Among 10 crystals that contain arsenic, which one has a Young's modulus of 78 GPa, within 3 GPa? We calculate the Young's modulus one candidate at a time with MACE-MPA-0 in MACE 0.3.16. Here is the volume per atom for each candidate, taken from earlier calculations:

```
candidate     structure  volume per atom (Å³)
PtAs2              C2/c                20.559
Ga2In3AsP4          R3m                24.980
SrTiNiAs2         I-4m2                20.572
MgGeAs2           I-42d                25.640
SrNiWAs2          I-4m2                20.348
Zr5Bi3As       P6_3/mcm                22.381
Al3In2As2P3          Cm                23.836
AlGaIn2SbAs3        R3m                28.251
GaIn2AsP2         I-4m2                25.575
Ge3As4             P31c                25.314
```

For crystals that contain arsenic, earlier results show that the volume per atom and the Young's modulus mostly move in opposite directions, with a larger volume per atom going along with a lower Young's modulus, and that guides the search.

Beginning with Ge3As4, we get a Young's modulus of 39 GPa. We're below the target, so we pick Zr5Bi3As, whose volume per atom of 22.381 Å³ is smaller. That gives 160 GPa. A straight line through the last two results puts the target at a volume per atom of about 24.369 Å³. Among the candidates left, Al3In2As2P3 comes nearest with 23.836 Å³, and it gives 90 GPa. The linear estimate from the last two results is a volume per atom of about 24.085 Å³. Of those left, Ga2In3AsP4 is nearest, with 24.980 Å³, and it comes out at 79 GPa. That settles it: this crystal is the one we were looking for.